Search over the biaxial strain in the (001) plane for a target mean nearest-neighbour distance of KBi2 (cubic Laves)

We searched for the biaxial strain in the (001) plane that brought the mean nearest-neighbour distance of KBi2 (cubic Laves) to 3.5337 Å, within 0.0020 Å, using PET-MAD-S 1.6 calculations performed with UPET. The grid of settings comprised 0, +1.2, +2.4 and +3.6 % only.

Starting at +1.2 %, we obtained 3.5449 Å.

Since the value was above the target and one run gave no indication of direction, a second calculation was performed at +2.4 %, yielding 3.5341 Å. This agreed with the target of 3.5337 Å within the tolerance, and no more runs were needed after two runs.